# Share of As replaced by P and the Poisson's ratio of ScAs (rock salt)

This section determines the share of As replaced by P at which the Poisson's ratio of ScAs (rock salt) reaches 0.2457, within 0.0005. The question is answered by calculations with PBEsol in Quantum ESPRESSO. Only the settings 0, 25, 50, 75 and 100 % are accessible to calculation.

The first run, at 50 %, gives 0.2408. The result lies below the target. Since one run alone does not show which way to go, a further calculation follows at 0 %. It yields 0.2460. The result is therefore close enough to the target of 0.2457, and the search ends after two runs.